The task is to find the biaxial strain in the (110) plane at which PbO2 (rutile) has a mean nearest-neighbour distance of 2.175 Å, to within 0.001 Å. The calculations use r2SCAN in VASP. Only the following settings are available for runs: -0.5, 0, +0.5 and +1 %.

At 0 %, the starting point, the result is 2.170 Å. At this stage the value is too low. Physics helps with the next step: stretching a crystal usually moves its atoms apart. We therefore choose +0.5 %, which gives 2.175 Å. That is within the tolerance, and the search is complete.